To find a crystal with an effective hole mass of 0.517 mₑ, within 0.090 mₑ, among 9 crystals of space group R3m that contain oxygen, we calculate the effective hole mass of the candidates one by one, with PBEsol in SIESTA 5.4.2. The crystal structures were relaxed beforehand with PBE.

The following table lists the minimum direct gap for each candidate, taken from earlier calculations.

```
candidate   minimum direct gap (eV)
SrMgSO                          2.1
CaPt3PbO8                       0.6
CaZnPt3O8                       1.3
Zn2Ga2CdO6                      0.4
Sc2Zn2CdO6                      1.3
RbLuSO                          1.9
ScZnInO4                        1.8
AlInCdO4                        1.0
Zn2In2CdO6                      0.4
```

We are guided by earlier results for crystals of space group R3m that contain oxygen, in which those with a larger minimum direct gap mostly show a smaller effective hole mass.

For CaPt3PbO8, the first candidate, the effective hole mass is 1.430 mₑ. That is too high, so we turn to a crystal with a larger minimum direct gap: CaZnPt3O8, whose minimum direct gap is 1.3 eV. It gives 3.567 mₑ. With CaZnPt3O8, the value went the wrong way despite the rule of thumb. Evidently the minimum direct gap is not the only factor, and the search goes on. We are above the target, so we move to a larger minimum direct gap and take RbLuSO (1.9 eV). The result is 0.536 mₑ. That matches the target of 0.517 mₑ, so this crystal is the one sought.